Finding a crystal with a given band gap among crystals of two elements

The search covers 13 crystals of two elements, with the goal of a band gap of 7.723 eV within 0.200 eV. One candidate at a time is calculated with B3LYP, run in VASP 6.6.1. All crystals were first relaxed with PBE, and the calculations were then performed on the relaxed structures. For all candidates, the mean atomic mass is known in advance, as shown below.

```
candidate         mean atomic mass (u)
CsI (CsCl type)                  129.9
GaN (wurtzite)                    41.9
SiO2 (P6_222)                     20.0
NaI (CsCl type)                   74.9
NbTe4 (P4/mcc)                   120.7
TiO2 (Pbcn)                       26.6
Si3Ge (P-4m2)                     39.2
SiO2 (P4_12_12)                   20.0
TiO2 (I4_1/amd)                   26.6
SiO2 (Fd-3m)                      20.0
BN (wurtzite)                     12.4
YCl3 (P6_3/m)                     48.8
AgCl (rock salt)                  71.7
```

Previous work on crystals of two elements indicates that a higher mean atomic mass usually accompanies a smaller band gap. This relation helps decide which candidate to try next.

For NaI, the first candidate, the result is 3.649 eV.

The result lies below the target, so the next choice is SiO2 (P6_222), with a lower mean atomic mass of 20.0 u. This gives 7.603 eV.

That value is close enough to the target of 7.723 eV, so this crystal is the one sought.